Among 12 crystals that contain oxygen, which one has a longitudinal speed of sound of 5.5 km/s, to within 0.1 km/s? Candidates are calculated one after the other with MACE-MPA-0 in MACE 0.3.16.

The following table lists the candidates and their known mean atomic mass.

| candidate | structure | mean atomic mass (u) |
|---|---|---|
| Ba2LaInCu2O7 | Pmm2 | 59.04 |
| Ga2CO | P-6m2 | 41.86 |
| Sr6Si2SO | C2/m | 62.99 |
| HfSiO4 | F-43m | 45.10 |
| Y3AlO6 | R3 | 38.97 |
| KScSn2O6 | Amm2 | 41.75 |
| LaZn2SbO6 | R-3 | 48.74 |
| HfSi2SnO8 | Immm | 40.11 |
| MgZnW2O8 | P2 | 48.78 |
| Ba2WTeO8 | I-4 | 59.51 |
| AlGaCu2O4 | P2/m | 35.97 |
| Na3PH6O7 | R3 | 12.82 |

The selection of candidates is guided by earlier results for crystals that contain oxygen, in which a higher mean atomic mass mostly goes with a lower longitudinal speed of sound.

Starting with Y3AlO6, the result obtained is 7.0 km/s.

The target has been exceeded, which calls for a higher mean atomic mass. The next candidate is Ba2LaInCu2O7, with 59.04 u, and the result is 4.8 km/s.

The straight line through the two latest results reaches the target at a mean atomic mass near 52.65 u. MgZnW2O8, whose mean atomic mass of 48.78 u is the closest among those left, gives 5.5 km/s.

This is the crystal that was sought, and the search concludes here.